The aim is a mean nearest-neighbour distance of 2.468 Å for Si3Ge2Sn (P3m1), with a tolerance of 0.001 Å. The required biaxial strain in the (0001) plane is located by a series of GFN1-xTB calculations in tblite. The settings considered here are restricted to 0, +1.2, +2.4 and +3.6 %.

At 0 %, a value of 2.454 Å is obtained. It is known that stretching a crystal usually moves its atoms apart. With the current value too low, the calculation was therefore repeated at +1.2 %, which yielded 2.463 Å. A straight line through the last two runs reaches the target at about +1.9 %. The nearest available setting, +2.4 %, gives 2.468 Å. The target is thus reached within the tolerance, and the search was completed after three runs.

The following table gathers every run reported here, in order of execution.

```
strain (%)  mean nearest-neighbour distance (Å)
0                                         2.454
1.2                                       2.463
2.4                                       2.468
```